Adjustment of share of O replaced by N to reach a target density of states near the Fermi level in TiW2MoO8 (Cm)

The question considered here is the share of O replaced by N at which TiW2MoO8 (Cm) attains a density of states near the Fermi level of 0.183 states/eV per atom, with a tolerance of 0.008 states/eV per atom. Calculations with r2SCAN+rVV10, carried out in VASP, are used to answer it. Prior to these calculations, the structures had been relaxed with r2SCAN. Calculations are available only at 0, 4.17, 6.25 and 12.5 %.

Starting at 4.17 %, the calculation gives 0.228 states/eV per atom. Since the result exceeds the target and the direction of the dependence is not yet known, a further run follows at 12.5 %. The result there is 0.161 states/eV per atom. With the target enclosed by the runs at 4.17 % and 12.5 %, the next calculation is placed between them, at 6.25 %. It yields 0.201 states/eV per atom. The results for 6.25 % and 12.5 %, two neighbouring settings, enclose the target of 0.183 states/eV per atom, and no setting between them is available. Neither result is within the tolerance. The closer one is 6.25 %, with 0.201 states/eV per atom, and a straight-line estimate reaches the target at about 9.1 %.